The aim here is to find the pressure at which BeSO4 (I-4) has a volume per atom of 10.05 Å³ to within 0.07 Å³. We address this with PET-OMAD-S in UPET 0.3.1. Runs are available at 0, 2, 4, 6 and 8 GPa and at no other settings.

Our first calculation was done at 8 GPa. It yields 9.84 Å³. The value so far is too low. Since pressure lowers the volume per atom, the next run moved to 6 GPa, which gave 10.20 Å³. No available setting meets the tolerance. The target of 10.05 Å³ lies between the results for the neighbouring settings 6 GPa and 8 GPa, but neither is close enough. The nearer of the two is 6 GPa, at 10.20 Å³, and a straight line between the two results reaches the target at about 6.8 GPa.